The aim is to find, among 12 crystals that contain bismuth, one whose elastic constant C11 is 240.72 GPa within 3.00 GPa. Candidates are done one at a time, with PET-OMat-S in UPET.

The mean nearest-neighbour distance of each candidate is known from earlier calculations. The table lists it.

| candidate | structure | mean nearest-neighbour distance (Å) |
|---|---|---|
| LaPb2BiO6 | R-3 | 2.2686 |
| Al4In2BiAs4P | P3m1 | 2.5225 |
| LiBeBi | P4/nmm | 2.7078 |
| Ni3Bi3S8 | R-3m | 2.3561 |
| Li6CoBi2 | P-62m | 2.7964 |
| KNa2Bi | Heusler | 3.4553 |
| Y2BiSb | R-3m | 3.1230 |
| CuBiTe2 | P3m1 | 2.7317 |
| Fe2RuBiO6 | R3 | 2.0307 |
| CoCuSnBi | P3m1 | 2.5884 |
| LaBi | rock salt | 3.3312 |
| Al3Bi2As | P3m1 | 2.6336 |

In crystals that contain bismuth, mean nearest-neighbour distance and elastic constant C11 mostly move in opposite directions, according to earlier results. So a larger mean nearest-neighbour distance points to a lower elastic constant C11. This guides the choice.

The first candidate is Ni3Bi3S8. Its elastic constant C11 comes out at 90.40 GPa. The value is too low. So the next pick is Fe2RuBiO6, whose mean nearest-neighbour distance is smaller, at 2.0307 Å. It gives 238.71 GPa. Its value meets the target of 240.72 GPa. This is the crystal that was looked for.